Which of the crystals that contain sodium has the wanted longitudinal speed of sound

We seek, among 13 crystals that contain sodium, one with a longitudinal speed of sound of 3.82 km/s (tolerance 0.08 km/s). Candidates are calculated one by one with AM05 in SIESTA. From earlier calculations, the mean nearest-neighbour distances of the candidates are as follows.

```
candidate	structure	mean nearest-neighbour distance (Å)
NaMgBi	P4/nmm	3.09
NaGa2AgTe4	I-4	2.71
NaPb3	Cu3Au type	3.46
NaCd3	Cu3Au type	3.14
NaLiHgTe2	P-4m2	2.90
NaH	rock salt	2.42
Rb3NaF4	Pm-3m	2.74
NaMgSb	P4/nmm	3.01
RbNa3F4	Pm-3m	2.54
NaIn3	Cu3Au type	3.29
Na2NiO2	I4/mmm	1.95
Na3Li2Cl5	C2/m	2.68
NaSn3	Cu3Au type	3.33
```

We are guided by earlier results for crystals that contain sodium: where the mean nearest-neighbour distance is larger, the longitudinal speed of sound is mostly lower. Starting with Na3Li2Cl5, the calculated longitudinal speed of sound is 4.69 km/s. Since the value exceeds the target, we choose a larger mean nearest-neighbour distance: NaMgSb (3.01 Å), which gives 3.80 km/s. This is the crystal we were looking for, so the search ends here.